**How the pressure changes the change in volume per atom of Ni3PdSi3Ge (Pm)**

Our task concerns Ni3PdSi3Ge (Pm). We look for the pressure at which its change in volume per atom is -8.2 %, within 0.3 %. The calculations use PET-OMat-S and run in UPET. Only the following settings can be chosen for a run: 4, 8, 12 and 16 GPa.

Let us start with 4 GPa. The result is -2.5 %.
The first run sat at one end of the range of settings, and its result came out too high. That leaves settings on one side only. The next run, at 8 GPa, gives -4.7 %.
A straight line through the two latest points crosses the target at roughly 14.4 GPa. So we go to 16 GPa, the nearest setting. This gives -8.4 %.
The result is close enough to the target of -8.2 %. We can stop the search now.